Matching a required Young's modulus within crystals that contain gold

Target: Young's modulus of 104 GPa (tolerance 6 GPa). Candidates: 12 crystals that contain gold. Method: PBE, VASP 6.6.1, one candidate per run.

For each candidate, the volume per atom from earlier calculations is listed below.

| candidate | structure | volume per atom (Å³) |
|---|---|---|
| ScGaAu2S4 | P-3m1 | 22.0 |
| La2ZnAu | P4/mmm | 26.9 |
| Nb3Au | Pm-3n | 17.9 |
| Na4Au2SbAs | Amm2 | 24.8 |
| CoAuSi2 | Pmc2_1 | 14.2 |
| Ga2Au | antifluorite | 19.9 |
| Zn2AgAu | Heusler | 16.1 |
| Al2Au | antifluorite | 18.5 |
| In2Au | antifluorite | 25.0 |
| CsRbAu2 | P4/mmm | 39.3 |
| CsNaAu2 | P4/mmm | 30.9 |
| Ta3Au | Pm-3n | 18.0 |

In earlier results for crystals that contain gold, volume per atom and Young's modulus mostly move in opposite directions: a larger volume per atom means a lower Young's modulus. This informs which candidate is tried.

Ga2Au is calculated first. Result: 45 GPa. Since the value is below the target, CoAuSi2 is chosen for its smaller volume per atom (14.2 Å³). Result: 176 GPa. Fitting a straight line to the last two points gives a volume per atom of about 17.3 Å³. Nb3Au, at 17.9 Å³, is the nearest match left. It yields 180 GPa. With Nb3Au, the search moved away from the target, showing that volume per atom is not all that counts. Since the value is above the target, Al2Au is chosen for its larger volume per atom (18.5 Å³). Result: 102 GPa. With 102 GPa, Al2Au meets the target of 104 GPa after four runs.